# NbWS4 (single layer): biaxial strain in its plane required for a target mean nearest-neighbour distance

For NbWS4 (single layer), the biaxial strain in its plane giving a mean nearest-neighbour distance of 2.4080 Å within 0.0006 Å is sought by calculation (GFN1-xTB, tblite). Available settings for the runs: 0, +0.8, +1.6 and +2.4 %. No other values can be run.

Initial setting +1.6 %. Result: 2.4122 Å. The value is too high. Stretching a crystal usually moves its atoms apart, so the search moves to 0 %, which gives 2.4039 Å. A straight line through the last two runs reaches the target at about +0.79 %. Nearest available setting +0.8 %: 2.4080 Å. The target was 2.4080 Å, and this result is within tolerance. Done.